For WMoSeS3 (P3m1), the question is which biaxial strain in the (0001) plane yields a mean nearest-neighbour distance of 2.465 Å, within 0.002 Å. The answer is sought through GFN1-xTB calculations performed with tblite 0.8.0. Only the settings -1, 0, +1 and +2 % are accessible to the calculations.

The run at 0 % returns 2.453 Å.

At this stage the result is too low. It is known that stretching a crystal usually moves its atoms apart. The search therefore moves to +1 %, where the value is 2.460 Å.

A linear estimate from the last two results places the target near +1.7 %. At +2 %, the closest setting available, the value is 2.468 Å.

The search ends without a suitable setting. Settings +1 % and +2 % are adjacent and bracket the target of 2.465 Å, but both results fall outside the tolerance. Of the two, +2 % comes closest, at 2.468 Å. A straight line between them would meet the target near +1.6 %.